The aim is to find the biaxial strain in the (0001) plane at which the maximum zone-centre phonon frequency without LO shift of NiAs (NiAs type) reaches 303 cm⁻¹, within 2 cm⁻¹. This is determined by calculations with PBEsol in VASP. Of all conceivable settings, runs are possible only at 0, +0.75, +1.5 and +2.25 %.

Starting at 0 % gave 298 cm⁻¹. The first run was made at the extreme end of the available settings, and its result was too low. Only settings on one side therefore remain, and +0.75 % was taken next. It gave 306 cm⁻¹. No setting meets the target. The target of 303 cm⁻¹ lies between the results for the neighbouring settings 0 % and +0.75 %, but neither is within the tolerance. The closest result, 306 cm⁻¹, was obtained with +0.75 %. Linear interpolation between the two results reaches the target at about +0.47 %.